Among 16 crystals of space group P4/mmm, one with a shear modulus of 32.91 GPa within 4.00 GPa is sought. Candidates are calculated one after another using PET-OMat-S in UPET 0.3.1.

Each candidate's mean nearest-neighbour distance has been determined in earlier calculations. The values are as follows.

```
candidate   mean nearest-neighbour distance (Å)
Al3GaNi4                                   2.50
Al9CuAg2                                   2.81
Al3Ni2Ru                                   2.53
HfTiB2                                     2.34
AlFe2Co3                                   2.45
Hg4Te2SeS                                  2.95
Al5Fe3                                     2.46
MnFe4Co2Pt                                 2.46
SrCaS2                                     2.95
Co2NiIrGe4                                 2.57
PdMoSi2                                    2.61
RbYMo2O6                                   2.17
MnCrTe2                                    2.86
NbGa2Ni9                                   2.53
MnFeCoNi5                                  2.49
ScAl2GaN4                                  2.05
```

In earlier work on crystals of space group P4/mmm, crystals with a larger mean nearest-neighbour distance were mostly found to have a lower shear modulus. The search uses this tendency to select candidates. The initial calculation, for NbGa2Ni9, yields 89.65 GPa. The value lies above the target. The search therefore moves to MnCrTe2, with a larger mean nearest-neighbour distance of 2.86 Å, and obtains 26.86 GPa. By a linear estimate, the target corresponds to a mean nearest-neighbour distance of about 2.83 Å. Al9CuAg2, whose mean nearest-neighbour distance of 2.81 Å is nearest among the remaining candidates, yields 7.03 GPa. Against the expected trend, Al9CuAg2 gives a result further from the target. The mean nearest-neighbour distance is evidently not the only factor, and the search goes on. As the result falls short of the target, the next candidate has a smaller mean nearest-neighbour distance. This is PdMoSi2, at 2.61 Å, which gives 32.89 GPa. This crystal is therefore the one sought, and the search ends.